Target: a mean nearest-neighbour distance of 2.548 Å for Cu (fcc), within 0.001 Å. The strain along [111] under uniaxial stress is varied in EAM runs with LAMMPS. We can run at 0, +1, +2 and +3 % only.

First run at 0 %: 2.556 Å.
Because the first run already sits at the end of the available range and its result is too high, the search continues on the one remaining side with +2 %, which yields 2.544 Å.
The linear estimate from the last two runs is about +1.3 %, so the next run is at +1 %, the nearest setting: 2.550 Å.
The search ends without a match. Of +1 % and +2 %, whose results enclose the target 2.548 Å, +1 % is closer with 2.550 Å, but still outside tolerance. A linear estimate places the target at about +1.3 %.